### Band gap of ScIn3O6 (R3) as a function of share of In replaced by Ga

For ScIn3O6 (R3), the band gap is to be brought to 2.164 eV within 0.040 eV by choosing the share of In replaced by Ga. Runs use LDA in FLEUR MaX-R8.1. Crystal structures were relaxed with r2SCAN before these calculations. Calculations are limited to 0, 33.3, 66.7 and 100 %.

A first run is made at 66.7 %. It gives 2.733 eV. The value is above the target. With only one run the direction is unclear, so 0 % is tried next, giving 2.067 eV. The target lies between the results at 0 % and 66.7 %, so the next run is at 33.3 %. It gives 2.289 eV. No setting meets the tolerance. The target of 2.164 eV lies between the results for 0 % and 33.3 %, which are neighbouring settings, but neither is close enough. The nearer is 0 %, at 2.067 eV. A straight line between the two results reaches 2.164 eV at about 15 %.